We look among 11 crystals that contain chlorine for one whose refractive index equals 1.45 to within 0.02. Each candidate in turn receives a PBEsol calculation in VASP. For each candidate, the band gap is already known from previous calculations. The table collects these values.

```
candidate,structure,band gap (eV)
NaAgCl2,R3m,1.942
Cs4ClF3,Pm-3m,4.919
Sr2NCl,R-3m,1.774
Ca3PCl3,Pm-3m,1.657
K4ClF3,Pm-3m,5.457
CsKCd2Cl6,Fm-3m,1.691
Na2GaH4ClO4,P4/nmm,4.124
K5PS4Cl2,Amm2,2.786
CsTlSnCl6,F-43m,2.458
K4I3Cl,Pm-3m,4.039
CsRb2Cl3,P-3m1,4.994
```

The choice of the next candidate follows a trend seen in earlier results for crystals that contain chlorine: a larger band gap mostly comes with a lower refractive index.

We take K5PS4Cl2 first and obtain a refractive index of 1.72. The value lies above the target. We therefore choose Na2GaH4ClO4, with a larger band gap of 4.124 eV, and obtain 1.59. This result is too high, so we turn to a crystal with a larger band gap: Cs4ClF3, whose band gap is 4.919 eV. It gives 1.55. Since the result exceeds the target, the next candidate has a larger band gap. We take K4ClF3 (5.457 eV) and find 1.45. With this crystal the search reaches its goal. It takes four runs in all.